Minimum direct gap of ZnCdTeSe (R3m) as a function of thickness of a film with (11-20) faces

Aim: find the thickness of a film with (11-20) faces at which ZnCdTeSe (R3m) has a minimum direct gap of 1.02 eV, within 0.03 eV. Method: LDA, run in the unnamed code. Calculations are limited to 6.3, 8.4, 10.5 and 12.7 Å.

The search begins at 6.3 Å, which gives 1.52 eV. 10.5 Å comes next and gives 1.18 eV. The opening run, made at the end of the range, came out too high, which left only one direction to search.

Still short of the target, so the search continues in the same direction to 12.7 Å, giving 1.01 eV. That meets the target of 1.02 eV within the tolerance, so no further runs are needed.